Matching a wanted volume per atom within crystals of space group I-42d

Target: a volume per atom of 8.036 Å³, with a tolerance of 0.800 Å³, from a pool of 11 crystals of space group I-42d. We calculate candidates one by one with r2SCAN in VASP. Here is the mean atomic mass of every candidate, which we know beforehand.

```
candidate  mean atomic mass (u)
SiGe2Sn                   73.01
GeS2                      45.58
BeGeAs2                   57.87
BeSiN2                    16.28
InAlN2                    42.45
AlCuTe2                   86.43
LiBO2                     12.44
LiPN2                     16.48
GeSe2                     76.86
CuInS2                    60.62
NaGaS2                    39.21
```

Among crystals of space group I-42d, a higher mean atomic mass has mostly gone with a larger volume per atom in earlier results. That guides which candidate we try.

1. We start with NaGaS2: 22.710 Å³.
2. Since that is too high, we choose LiBO2, with a lower mean atomic mass of 12.44 u, and obtain 7.128 Å³.
3. The linear estimate from the last two results is a mean atomic mass of about 14.00 u. Of those left, BeSiN2 is nearest at 16.28 u: 8.342 Å³.

So this crystal is the one we were looking for.